The goal is an effective electron mass of 0.53 mₑ, within 0.02 mₑ. We test 11 crystals of space group I-4m2 one by one, using PBE in Quantum ESPRESSO. Before these calculations, all structures had been relaxed with PBEsol.

Earlier calculations give the minimum direct gap of each candidate:

```
candidate   minimum direct gap (eV)
Hf2SiSnO8                       3.6
ZrHfSi2O8                       5.2
HfGeO4                          3.5
Si9Ge                           0.5
HfSi2SnO8                       2.9
ZrHfO4                          4.3
LaTa2AgO7                       1.3
ZrHf2SiO8                       4.3
Ga5SbAs2P2                      0.5
Ga2InP3                         1.2
Ga2InN3                         0.7
```

The choice follows a trend from earlier results for crystals of space group I-4m2: where the minimum direct gap is larger, the effective electron mass is mostly larger.

First, ZrHfSi2O8: the effective electron mass is 2.00 mₑ.

Too high, so a crystal with a smaller minimum direct gap is tried: Si9Ge, at 0.5 eV, which gives 0.26 mₑ.

The last two results suggest, by a linear estimate, a minimum direct gap of about 1.2 eV. Ga2InP3 is closest among those left, at 1.2 eV. It yields 0.10 mₑ.

Against expectation, Ga2InP3 moved the result away from the target. Minimum direct gap is only part of the picture. The search continues. Since the value is too low, we try HfSi2SnO8. Its minimum direct gap of 2.9 eV is larger. The result is 0.43 mₑ.

By a straight line through the last two points, the target lies near a minimum direct gap of 3.4 eV. We take HfGeO4, with 3.5 eV, and obtain 0.52 mₑ.

This is the crystal sought. In total, five runs were made.